Which of 8 crystals of space group Pm that contain sulfur has a longitudinal speed of sound of 4.85 km/s, within 0.07 km/s? To find out, we calculate the longitudinal speed of sound for one candidate after another with PET-OMAD-S+D3(BJ) in UPET. The mean atomic mass is already known for every candidate and is listed below.

```
candidate,mean atomic mass (u)
ZrHf3Pb4S12,92.0
Mg3Cd5S8,55.7
Cd2Hg2Te3S,130.1
MgZn2CdS4,49.5
Mg3ZnCd4S8,52.8
Zr3HfPb4S12,83.3
Mg3Zn4CdS8,44.0
Mg3Zn2Cd3S8,49.8
```

Among crystals of space group Pm that contain sulfur, a higher mean atomic mass has mostly gone together with a lower longitudinal speed of sound in earlier results. We use this to choose the next candidate.

A first calculation for Mg3Zn4CdS8 gives a longitudinal speed of sound of 5.26 km/s. That is too high, so a crystal with a higher mean atomic mass is next: Mg3Cd5S8, whose mean atomic mass is 55.7 u. It gives 4.57 km/s. From a straight line through the previous two points, the target should correspond to a mean atomic mass near 51.0 u. Mg3Zn2Cd3S8, with 49.8 u, is the closest candidate left and comes out at 4.88 km/s. This is the crystal we were looking for, so the search ends here, after three runs.